The share of Ga replaced by Al at which the density of GaP (zinc blende) equals 2.3 g/cm³, to within 0.1 g/cm³, is found by calculations in GPAW with SCAN. The calculations are restricted to the settings 0, 25, 50, 75 and 100 %.

The search begins at 50 %, where the value is 3.2 g/cm³.
The value is too high, and the direction is not yet known. A second run at 0 % gives 4.1 g/cm³.
Moving away from the target. Reversing to 75 % yields 2.8 g/cm³.
The value moved toward the target but did not reach it. Going further, to 100 %, gives 2.4 g/cm³.
The deviation from the target 2.3 g/cm³ is within the tolerance. The search ends here.

The following table gives all runs in chronological order.

| share replaced (%) | density (g/cm³) |
|---|---|
| 50 | 3.2 |
| 0 | 4.1 |
| 75 | 2.8 |
| 100 | 2.4 |